Locating a crystal with a set electron affinity among films that contain aluminium

Among 10 films that contain aluminium, an electron affinity of 4.1 eV, within 0.1 eV, is sought. Each candidate is calculated in turn with PBE+D3 in CP2K 2026.2. All calculations used structures relaxed earlier with PBEsol.

Earlier calculations provide the band gap listed below for each candidate.

| candidate | crystal structure | film | band gap (eV) |
|---|---|---|---|
| AlGaO3(100) | C2/m | 11.7 Å | 3.150 |
| AlGaAsN(11-20) | R3m | 5.4 Å | 0.344 |
| GaAlSb2(100) | P-4m2 | 10.9 Å | 0.495 |
| AlGaBi2(11-20) | P3m1 | 11.2 Å | 0.500 |
| Al5GaN6(10-10) | P31m | 4.7 Å | 1.949 |
| GaAlN2(010) | Cm | 6.3 Å | 2.380 |
| AlInO3(11-20) | R3c | 10.3 Å | 1.869 |
| AlGa2As3(11-20) | P3m1 | 8.0 Å | 1.039 |
| AlInAsP(11-20) | P3m1 | 6.1 Å | 0.839 |
| Al2InP3(11-20) | P3m1 | 7.9 Å | 1.434 |

Earlier results for films that contain aluminium show that a larger band gap mostly goes with a smaller electron affinity. This guides the choice of candidates. The first candidate is AlGaBi2(11-20), with an electron affinity of 3.9 eV. The result lies below the target, so AlGaAsN(11-20) is tried next, as its band gap is smaller (0.344 eV). It gives 4.7 eV. The value lies above the target, so GaAlSb2(100) is chosen for its larger band gap, 0.495 eV. It yields 4.1 eV. This meets the target within the tolerance, so the search ends here with this crystal.